Objective: the biaxial strain in the (0001) plane at which Si (P6_3/mmc) has an elastic constant C11 of 158.60 GPa, to within 1.00 GPa. Method: PBEsol as implemented in Quantum ESPRESSO. Calculations are available only at the following settings: 0, +1, +2 and +3 %.

An initial run at 0 % gives 185.67 GPa.
With the first result, obtained at the end of the range, exceeding the target, the remaining candidates all lie on one side. +2 % follows and yields 167.96 GPa.
Taking the last two results as linear gives about +3.1 % for the target. The nearest available setting is +3 %, with 158.71 GPa.
With this result inside the tolerance, the search concludes after three runs.